Calculations with VASP at the r2SCAN level are used to find the pressure at which LiNb2AlO6 (Pmm2) has a lattice parameter c of 3.960 Å ± 0.004 Å. No runs are provided outside the set 0, 2, 4, 6 and 8 GPa.

The first run, at 0 GPa, gives 4.019 Å.

The current value is too high. Since pressure usually shortens the lattice parameters, the next setting is 2 GPa, which gives 3.993 Å.

A straight line through the last two runs reaches the target at about 4.5 GPa. The nearest available setting is 4 GPa, which gives 3.973 Å.

Fitting a straight line to the last two results puts the target near 5.3 GPa. The run at 6 GPa, the closest available setting, gives 3.961 Å.

That lies within the tolerance, so no further runs are made.